Here we're looking for the pressure that gives In4SbAsP2 (P-4m2) a maximum zone-centre phonon frequency without LO shift of 318 cm⁻¹, within 2 cm⁻¹. The calculations are done with PBE+D4 in CP2K 2026.2. The runs are limited to 0, 2, 4, 6 and 8 GPa, with nothing in between.

Starting at 0 GPa, we get 305 cm⁻¹. Here the first run already used the outermost setting and landed too low. With only one side left to try, we take 4 GPa, and the result is 327 cm⁻¹.

A straight line through the last two runs hits the target at about 2.4 GPa. The nearest setting we can use is 2 GPa, which gives 317 cm⁻¹. This result meets the target within the tolerance, and with three runs made, we're finished.

Here are all the runs from above, in the order we did them.

| pressure (GPa) | max. phonon at Γ, no LO shift (cm⁻¹) |
|---|---|
| 0 | 305 |
| 4 | 327 |
| 2 | 317 |